### A search for a given band gap among crystals of space group I-4m2 that contain phosphorus

Which of 10 crystals of space group I-4m2 that contain phosphorus has a band gap of 1.69 eV, within 0.05 eV? The band gap is calculated with HSE06 in VASP, one candidate at a time. The crystal structures were relaxed beforehand with r2SCAN, a different method from the one used for these values. Known in advance is the mean atomic mass of each candidate, as listed here:

```json
[
  {"candidate": "Al3As2P", "mean atomic mass (u)": 43.63},
  {"candidate": "In3BiP2", "mean atomic mass (u)": 102.56},
  {"candidate": "AlIn2As2P", "mean atomic mass (u)": 72.91},
  {"candidate": "AlIn2Sb2P", "mean atomic mass (u)": 88.52},
  {"candidate": "In2BAsP2", "mean atomic mass (u)": 62.89},
  {"candidate": "AlIn2AsP2", "mean atomic mass (u)": 65.58},
  {"candidate": "AlB2AsP2", "mean atomic mass (u)": 30.91},
  {"candidate": "Al2BP3", "mean atomic mass (u)": 26.28},
  {"candidate": "AlIn4P5", "mean atomic mass (u)": 64.11},
  {"candidate": "In3As2P", "mean atomic mass (u)": 87.55}
]
```

For crystals of space group I-4m2 that contain phosphorus, the mean atomic mass and the band gap mostly move in opposite directions in earlier results, with a higher mean atomic mass going with a smaller band gap. The choice below follows this.

The search begins with AlIn4P5, whose band gap is 1.83 eV.

The result is too high, so the search moves to a higher mean atomic mass. For AlIn2As2P, with 72.91 u, the value is 1.46 eV.

Taking a straight line through the last two points, the target falls at a mean atomic mass of about 67.44 u. Nearest among the rest is AlIn2AsP2 at 65.58 u, giving 1.69 eV.

This crystal matches the target of 1.69 eV within the tolerance, so it is the one we were looking for.